Which share of Hf replaced by In brings the density of HfN (rock salt) to 9.45 g/cm³, within 0.30 g/cm³, was established by successive MACE-MPA-0 calculations with MACE 0.3.16. Calculations are available only at 0, 25, 50, 75 and 100 %, so the search is confined to these settings.

The first calculation, at 25 %, gives 12.27 g/cm³. Since the value exceeds the target and one run gives no indication of direction, the next calculation is placed at 50 %, yielding 10.78 g/cm³. A linear estimate based on the two most recent runs places the target near 72 %, so the next calculation is made at 75 %, the closest available setting. It yields 9.31 g/cm³. That result falls within the tolerance, which brought the search to an end.